Search over biaxial strain in the (0001) plane for a target density in SnPbP2 (R3m)

Using SIESTA with LDA, we locate the biaxial strain in the (0001) plane at which SnPbP2 (R3m) reaches a density of 5.12 g/cm³ to within 0.01 g/cm³. The available settings are limited to 0, +1.5, +3 and +4.5 %.

Our starting point is 0 %, with a result of 5.40 g/cm³. The current value is too high. Since stretching a crystal usually lowers its density, the next run uses +1.5 % and gives 5.29 g/cm³. A straight line through the last two runs reaches the target at about +3.8 %. The nearest available setting is +4.5 %, which gives 5.12 g/cm³. This lies within the tolerance of the target, and the search ends here.